Finding a wanted minimum optical phonon frequency among crystals of two elements

We search 11 crystals of two elements for a minimum optical phonon frequency of 71.20 cm⁻¹, within 4.00 cm⁻¹. Each candidate is calculated in turn with PBE in GPAW.

For each candidate, the bulk modulus from earlier calculations is shown in the table.

| candidate | structure | bulk modulus (GPa) |
|---|---|---|
| Ni3Pt | Cu3Au type | 207 |
| Si5Ge | P3m1 | 84 |
| LaB6 | Pm-3m | 175 |
| NbTe4 | P4/mcc | 32 |
| InPt3 | Cu3Au type | 195 |
| FeSe2 | Pnnm | 120 |
| Cu3Pd | Cu3Au type | 146 |
| ZrHf | WC type | 101 |
| Sn3N4 | I-43d | 83 |
| InAu | P4/mmm | 72 |
| GePb3 | P-4m2 | 30 |

Among crystals of two elements, earlier results link a higher bulk modulus to a higher minimum optical phonon frequency in most cases. We use this to choose.

Ni3Pt is calculated first. The minimum optical phonon frequency is 150.45 cm⁻¹. Too high. Next is ZrHf, whose bulk modulus is lower at 101 GPa. The result is 84.79 cm⁻¹. The linear estimate for the bulk modulus is about 79 GPa. Sn3N4 comes closest among the remaining candidates, at 83 GPa. Result: 78.38 cm⁻¹. From a straight line through the last two points, the target lies near a bulk modulus of 63 GPa. We take InAu, at 72 GPa, and get 49.92 cm⁻¹. The search ends without a match. Based on the results so far and the search rule, the wanted crystal should have a bulk modulus between 72 GPa and 83 GPa. No untried candidate falls in that range. The closest result was for Sn3N4, at 78.38 cm⁻¹.